We look for the pressure that brings the lattice parameter c of Hf3Mo3C2N4 (P-3m1) to 16.54 Å, to within 0.01 Å, with PBEsol calculations run in the unnamed code. No setting other than 0, 5, 10 and 20 GPa can be run.

At 0 GPa, the first result is 16.74 Å. So far the result is too high, and pressure usually shortens the lattice parameters. The search therefore moves to 10 GPa and obtains 16.63 Å.

A straight line through the last two results points to roughly 18.2 GPa. We take 20 GPa, the nearest setting available, and get 16.54 Å. The result is close enough to 16.54 Å, and the search ends here.

Table of the runs described above, in the order made:

| pressure (GPa) | c (Å) |
|---|---|
| 0 | 16.74 |
| 10 | 16.63 |
| 20 | 16.54 |